# Tuning the strain normal to the plane of SnSe2 (CdI2 type) by biaxial strain in the (0001) plane

Question: at which biaxial strain in the (0001) plane does the strain normal to the plane of SnSe2 (CdI2 type) come to 1.81 %, within 0.40 %? I answer it with rev-vdW-DF2 calculations in CP2K. Only -3, -1.5, +1.5 and +3 % can be computed, so I stay with those.

At −3 % the result is 3.56 %.

I need to correct a value that is too high. Given that a crystal that is stretched in a plane usually gets thinner across it, the setting to try is −1.5 %. It yields 1.88 %.

That meets the target of 1.81 %, and I end the search.